**A target elastic constant C12 among crystals that contain selenium**

One candidate at a time, PBE+D3(BJ) runs in GPAW look for a crystal among 9 crystals that contain selenium with an elastic constant C12 of 47.31 GPa, within 1.00 GPa. Earlier calculations give the volume per atom of each candidate:

```json
[
  {"candidate": "GaInTeSe (P-6m2)", "volume per atom (Å³)": 29.6},
  {"candidate": "In2SeS (P3m1)", "volume per atom (Å³)": 27.6},
  {"candidate": "Mo4Te3Se4S (P3m1)", "volume per atom (Å³)": 20.9},
  {"candidate": "Ga2TeSe (P6_3mc)", "volume per atom (Å³)": 27.3},
  {"candidate": "Ni2TeSe (P4mm)", "volume per atom (Å³)": 18.0},
  {"candidate": "SbAsTeSe2 (R3m)", "volume per atom (Å³)": 25.6},
  {"candidate": "Sb2TeSeS (R3m)", "volume per atom (Å³)": 26.7},
  {"candidate": "CdSe (zinc blende)", "volume per atom (Å³)": 28.4},
  {"candidate": "Ga2TeSe (P-6m2)", "volume per atom (Å³)": 27.3}
]
```

Earlier results for crystals that contain selenium show that a larger volume per atom mostly goes with a lower elastic constant C12, which guides the choice.

Starting with GaInTeSe, the calculated elastic constant C12 is 19.02 GPa. The result is too low. Next comes Mo4Te3Se4S, whose volume per atom is smaller (20.9 Å³). It gives 36.33 GPa. Since the result falls short of the target, the next candidate is chosen with a smaller volume per atom. This is Ni2TeSe, with a volume per atom of 18.0 Å³, and its calculation yields 46.96 GPa. With this result the search has found its crystal, after three runs.